For ZnCoAsBr (R3m), the biaxial strain in the (0001) plane is sought at which the in-plane stress equals 1.641 GPa to within 0.200 GPa. The calculations use PBEsol in VASP. Runs can be carried out at the following settings only: -2.4, -1.2, +1.2 and +2.4 %.

The initial run at -2.4 % gives a value of -2.471 GPa. The value obtained is too low. Physically, more stretching needs more tensile stress. The search accordingly proceeds to +1.2 %, with a result of 0.911 GPa.

By a linear estimate from the last two runs, the target lies near +2.0 %. The closest available setting, +2.4 %, gives 1.747 GPa. The result lies within the tolerance of the target value, so the search is complete after three runs.